The question is which of 11 crystals of space group Pm has a band gap of 0.64 eV, to within 0.10 eV. To answer it, we calculate the band gap candidate by candidate, using PBE+D3(BJ) in Quantum ESPRESSO. Before these calculations, the crystal structures had been relaxed with a different method, PBEsol. Before we start, the table shows the known mean atomic mass of every candidate.

<table>
<tr><th>candidate</th><th>mean atomic mass (u)</th></tr>
<tr><td>Cs2Rb2NCl</td><td>81.04</td></tr>
<tr><td>KNaH2O2</td><td>16.02</td></tr>
<tr><td>RbNaH2O2</td><td>23.75</td></tr>
<tr><td>Mg5Cd2Hg3TeSeS8</td><td>70.56</td></tr>
<tr><td>MgZn2CdO4</td><td>41.43</td></tr>
<tr><td>Zn3CdO4</td><td>46.57</td></tr>
<tr><td>In4Ag3Sb</td><td>113.08</td></tr>
<tr><td>Cd4AsPCl2</td><td>78.30</td></tr>
<tr><td>Ga3InSb2As2</td><td>89.67</td></tr>
<tr><td>CsNaH2O2</td><td>31.65</td></tr>
<tr><td>MgGaInSnN4</td><td>47.95</td></tr>
</table>

Earlier results tell us something useful about crystals of space group Pm: when the mean atomic mass is higher, the band gap is mostly smaller. This guides which candidate we pick.

1. First we calculate Cs2Rb2NCl and get a band gap of 0.00 eV.
2. Too low. So we look for a lower mean atomic mass and choose Mg5Cd2Hg3TeSeS8, at 70.56 u. Its result is 0.37 eV.
3. Since the result is too low, the next candidate should have a lower mean atomic mass. We take MgGaInSnN4 (47.95 u) and get 0.60 eV.

This crystal matches the target of 0.64 eV, so we are done after three runs.